The question addressed here is what pressure gives GaSb (zinc blende) a mean nearest-neighbour distance of 2.619 Å, to within 0.005 Å. Each step is a calculation with PBE+D3(BJ), carried out in VASP 6.6.1. The available settings are limited to 0, 2, 4, 6 and 8 GPa.

The first run, at 0 GPa, gives 2.655 Å. The current value is too high, and pressure usually brings the atoms closer together. The search therefore continued with 4 GPa, which produced 2.595 Å. A straight line through the last two runs reaches the target at about 2.4 GPa. The nearest available setting is 2 GPa, which gives 2.622 Å. The value is accepted, being within the tolerance, and the search ends.